# Screening crystals of space group I4/mmm by degree of spin polarisation near the Fermi level

The search asks which of 14 crystals of space group I4/mmm has a degree of spin polarisation near the Fermi level of 18.0 %, within 3.0 %. The degree of spin polarisation near the Fermi level is calculated with PBE in CP2K, one candidate at a time. The crystal structures used here had already been relaxed with PBEsol before these calculations were run. Before any calculation of the target property, the mean atomic mass of every candidate was already available, as listed below.

| candidate | mean atomic mass (u) |
|---|---|
| La2CoO4 | 57.25 |
| KFe2As2 | 60.13 |
| La2NiO4 | 57.22 |
| BaMn2Sb2 | 98.15 |
| MnAu2 | 149.63 |
| Ni2Cu | 60.31 |
| SrFe2Bi2 | 123.45 |
| KFe2Sb2 | 78.86 |
| Fe4CoNi3 | 57.30 |
| Hf2Nb2CrN5 | 66.48 |
| TiAu2 | 147.27 |
| Rb3TiF6 | 41.83 |
| Mg4MnO5 | 23.22 |
| Mn3Ga | 58.63 |

Since earlier results for crystals of space group I4/mmm show that those with a higher mean atomic mass mostly have a lower degree of spin polarisation near the Fermi level, the mean atomic mass served as a guide in choosing the next candidate.

A first calculation, for KFe2Sb2, returns 2.6 %.

Being below the target, this calls for a lower mean atomic mass. The next candidate is therefore Mn3Ga, whose mean atomic mass of 58.63 u leads to 51.9 %.

From a straight line through the previous two points, the target should correspond to a mean atomic mass of about 72.54 u. The candidate nearest to this is Hf2Nb2CrN5, with 66.48 u, which gives 16.1 %.

This crystal is therefore the one the search was looking for, found after three runs.